**Finding a crystal with the required effective electron mass among crystals of space group I-4 that contain sulfur**

Problem: which of the 10 crystals of space group I-4 that contain sulfur has an effective electron mass of 0.42 mₑ, to within 0.02 mₑ? The effective electron mass is calculated with PBE in VASP, one candidate at a time.

From earlier calculations, the band gaps of the candidates are as follows.

| candidate | band gap (eV) |
|---|---|
| GaInCu2S4 | 0.321 |
| BPS4 | 2.401 |
| Zn4TeSe2S | 1.151 |
| Al2CuAgS4 | 1.594 |
| ZnIn2S4 | 1.566 |
| BeSO4 | 6.929 |
| AlGaCdS4 | 2.347 |
| MgZnCd2S4 | 1.760 |
| ZrZnCu2S4 | 1.084 |
| InPS4 | 2.359 |

Earlier results for crystals of space group I-4 that contain sulfur show that those with a larger band gap mostly have a larger effective electron mass. This guides the choice.

First, Zn4TeSe2S: 0.10 mₑ. The result is too low, so a crystal with a larger band gap comes next: MgZnCd2S4, with a band gap of 1.760 eV. It gives 0.18 mₑ. Since the value falls short of the target, we choose a larger band gap: AlGaCdS4 (2.347 eV), which gives 0.23 mₑ. The value is too low. Moving to a larger band gap, BPS4 (2.401 eV) gives 2.71 mₑ. Above target, so the next candidate has a smaller band gap. This is InPS4, at 2.359 eV, giving 0.42 mₑ. The target of 0.42 mₑ is met by InPS4 (0.42 mₑ), after five runs.